Among 10 crystals that contain hafnium, we look for one with a Young's modulus of 209.4 GPa, to within 8.0 GPa. Candidates are calculated one after another with MACE-MPA-0+D3(BJ) in MACE 0.3.16. From earlier calculations, the candidates have the following formation energies:

| candidate | structure | formation energy (eV/atom) |
|---|---|---|
| ZrHfCl8 | P2 | -2.041 |
| HfGeO4 | P2_1/m | -2.735 |
| HfSnSe2S2 | Pm | -0.968 |
| ZrHfBr2Cl6 | P1 | -1.962 |
| Ba3ZrHf2O9 | Cmmm | -3.570 |
| MgSc4HfIn2O12 | C2 | -2.999 |
| Sr3HfGeO7 | I4mm | -3.055 |
| KLaHf2O6 | Pmm2 | -3.537 |
| ZrHfBr8 | P2 | -1.724 |
| Sr2HfPbO6 | P4/m | -2.783 |

Guide for the search: in earlier results for crystals that contain hafnium, a higher formation energy mostly came with a lower Young's modulus.

We start with ZrHfBr2Cl6 and obtain 18.6 GPa. This is too low, so the next candidate has a lower formation energy: Ba3ZrHf2O9, at -3.570 eV/atom. It gives 242.3 GPa. A straight line through the last two points reaches the target at a formation energy near -3.334 eV/atom. Closest among the rest is KLaHf2O6, with -3.537 eV/atom, giving 212.9 GPa. This is the crystal sought. It was found after three runs.